Target: a volume per atom of 23.5 Å³ for AlP (zinc blende), within 0.1 Å³. The setting varied is share of P replaced by As, and the volume per atom is calculated with LAK using VASP 6.6.1. Runs are available only at 0, 25, 50, 75 and 100 %.

At 75 %, the starting point, the result is 22.8 Å³. Since the value is too low and the direction is not yet known, a second run was made at 25 %. It gives 21.4 Å³. The next setting comes from a straight line through the last two runs, which hits the target at roughly 100 %. Nearest available is 100 %, with 23.5 Å³. The result meets the target (23.5 Å³) within tolerance. Search complete.